The question was which of these 11 crystals that contain nitrogen has a mean nearest-neighbour distance of 2.391 Å, give or take 0.020 Å. I ran the candidates one by one with AM05 in Quantum ESPRESSO. For guidance I used the mean atomic mass, which is known for all of them:

\begin{tabular}{lr}
\hline
candidate & mean atomic mass (u) \\
\hline
YN (P6\_3/mmc) & 51.46 \\
Mn4N (Pm-3m) & 46.75 \\
LaN (P6\_3/mmc) & 76.46 \\
Zr2RuN (P6\_3/mmc) & 74.38 \\
Ti2N (CdI2 type) & 36.58 \\
LiN3 (R-3m) & 12.24 \\
ZrN (rock salt) & 52.62 \\
HfTaN2 (P-3m1) & 96.86 \\
ScN (P6\_3/mmc) & 29.48 \\
HfN (rock salt) & 96.25 \\
HfSi5N8 (F-43m) & 30.78 \\
\hline
\end{tabular}

I chose by mean atomic mass. In earlier results for crystals that contain nitrogen, crystals with a higher mean atomic mass mostly have a larger mean nearest-neighbour distance. I started with LaN, which gave 2.466 Å. The result was above the target. So I went to a lower mean atomic mass and chose Zr2RuN (74.38 u). That gave 2.387 Å. This one fits, so I stopped here.